Among 10 crystals of space group R3m, we search for one with a minimum optical phonon frequency of 23 cm⁻¹ within 2 cm⁻¹. Candidates are computed one by one using r2SCAN in the unnamed plane-wave code.

From earlier calculations, the mean nearest-neighbour distance of every candidate is already known and is given in the following table.

| candidate | mean nearest-neighbour distance (Å) |
|---|---|
| ZnPbTeSe | 2.648 |
| AlGaIn2As4 | 2.501 |
| ZnBiAsSe | 2.549 |
| Ga5Sb3P2 | 2.477 |
| Hg5Te2Se3 | 2.707 |
| Zn3Be2SeS4 | 2.210 |
| Ga5SbAsP3 | 2.401 |
| Ga8As4P3N | 2.268 |
| Zn4CdSe2S3 | 2.373 |
| B5SbAs3P | 2.054 |

Guided by earlier results for crystals of space group R3m, in which a larger mean nearest-neighbour distance mostly accompanies a lower minimum optical phonon frequency, the search picks candidates accordingly.

First in line is Ga5Sb3P2, with a minimum optical phonon frequency of 38 cm⁻¹.

Since the value is too high, ZnBiAsSe is tried next, having a larger mean nearest-neighbour distance of 2.549 Å. It yields 30 cm⁻¹.

Linear estimation from the latest pair suggests a mean nearest-neighbour distance near 2.612 Å, so ZnPbTeSe (2.648 Å) is next, yielding 24 cm⁻¹.

The result matches the target of 23 cm⁻¹, so this crystal is the one sought.